### Progress report: biaxial strain in the (001) plane and the mean nearest-neighbour distance of AlGa2As3 (I-4m2)

The aim of this search is the biaxial strain in the (001) plane that brings the mean nearest-neighbour distance of AlGa2As3 (I-4m2) to 2.512 Å within 0.001 Å. All runs use PBE in Quantum ESPRESSO. For this question I am limited to the settings 0, +1, +2 and +3 %, and I cannot place runs between them.

I started at 0 %, which gives 2.484 Å. The value so far was too low. Since stretching a crystal usually moves its atoms apart, I moved to +2 %, on the side this points to, and obtained 2.502 Å. From a straight line through the two most recent points, the target should be near +3.1 %. Running at +3 %, the closest available setting, gives 2.512 Å. With that, the target of 2.512 Å is met within the tolerance, after three runs in total.